Finding the pressure at which Zn5Se2S3 (R3m) reaches a target volume per atom

The aim of this numerical experiment is to find the pressure at which the volume per atom of Zn5Se2S3 (R3m) reaches 19.63 Å³, within 0.04 Å³, using PET-OMAD-S calculations in UPET. Runs are available at 0, 1, 2 and 3 GPa and at no other setting.

Starting at 0 GPa, we obtain 20.44 Å³. As the current result is too high and pressure lowers the volume per atom, the search continues on the side this indicates, with 2 GPa. That run gives 19.90 Å³. The linear estimate from the last two runs places the target at roughly 3.0 GPa, so the next run is made at 3 GPa, the nearest setting available. It gives 19.65 Å³. Since this falls inside the tolerance, the search ends, after three runs in total.